# Search for a target volume per atom among crystals that contain oxygen

I go through 12 crystals that contain oxygen one by one, calculating the volume per atom with PET-MAD-S 1.6+D3(BJ) in UPET 0.3.1, until one is within 0.30 Å³ of 12.02 Å³.

Known mean atomic mass of each candidate:

| candidate | structure | mean atomic mass (u) |
|---|---|---|
| ZrSiO4 | P2_1 | 30.6 |
| PtO | P4_2/mmc | 105.5 |
| ZrHf2TiO8 | C222 | 52.0 |
| LaYScAlO6 | R3 | 39.6 |
| InCuSi2O6 | R3 | 33.1 |
| ZrTiPb2O6 | I4mm | 64.9 |
| LiAlO2 | R-3m | 16.5 |
| ZrMo2O8 | C2/m | 37.4 |
| ZnCdSn2O6 | R3 | 51.1 |
| K2NbSbO6 | P4/mmm | 38.9 |
| ZnH2O2 | P-3m1 | 19.9 |
| H2C6S2I2O | P-1 | 31.4 |

For crystals that contain oxygen, earlier results suggest that the volume per atom is mostly larger where the mean atomic mass is higher. I pick candidates on that basis.

1. I start with ZrTiPb2O6: 13.36 Å³.
2. The result is too high. Next is ZnCdSn2O6, with a mean atomic mass of 51.1 u, which is lower. It gives 12.02 Å³.

This is the crystal I was looking for, and the search ends after two runs.